A target mean nearest-neighbour distance among crystals of space group Pm

The question is which of 12 crystals of space group Pm reaches a mean nearest-neighbour distance of 2.276 Å, to within 0.030 Å. Each candidate is calculated separately with r2SCAN, using the unnamed plane-wave code.

The mean atomic mass is known for all candidates and is given below.

| candidate | mean atomic mass (u) |
|---|---|
| Zn4SeS3 | 54.58 |
| Ni2Pd2SiGe3 | 72.03 |
| Ni8Si5Ge3 | 51.74 |
| Ga3InN4 | 47.50 |
| MgGaInSnN4 | 47.95 |
| Ta2NbVO10 | 47.55 |
| Pt8Si5Ge3 | 119.93 |
| TiTaNb3Ru5 | 101.29 |
| Mg5CdTe6 | 83.29 |
| AlGa2InSb2As2 | 84.33 |
| TaNb3P3N | 70.82 |
| Zr3Hf3C2N2 | 86.12 |

The choice is guided by earlier results for crystals of space group Pm. In these, the crystals with a higher mean atomic mass mostly also have a larger mean nearest-neighbour distance.

We start with Zn4SeS3, which gives 2.348 Å. This is too high, so the next candidate should have a lower mean atomic mass. We take MgGaInSnN4, whose mean atomic mass is 47.95 u. It gives 2.020 Å. From the last two results, a straight line points to a mean atomic mass near 53.12 u. Ni8Si5Ge3 is nearest among those left, with 51.74 u, and gives 2.286 Å. No further crystals need to be checked, because this result is within the tolerance. This crystal is the one that was looked for.